Search over share of Sb replaced by As for a chosen lattice parameter a in InSb (I-4m2)

Aim: find the share of Sb replaced by As at which InSb (I-4m2) has a lattice parameter a of 5.6298 Å, within 0.0200 Å. Calculations with PBEsol in the unnamed plane-wave code. Settings that can be run are limited to 0, 25, 50, 75 and 100 %.

Run 1, at 0 %, gives 5.8035 Å. The starting setting was the end of the available range, and its value was too high. The search can move in one direction only. Next: 25 %, giving 5.7170 Å.

Straight-line estimate: 50 %. Next run at the nearest available setting, 50 %. Result 5.6274 Å. The target was 5.6298 Å, and this result is within tolerance. Done.

Each of the runs above appears in the following table, earliest first.

| share replaced (%) | a (Å) |
|---|---|
| 0 | 5.8035 |
| 25 | 5.7170 |
| 50 | 5.6274 |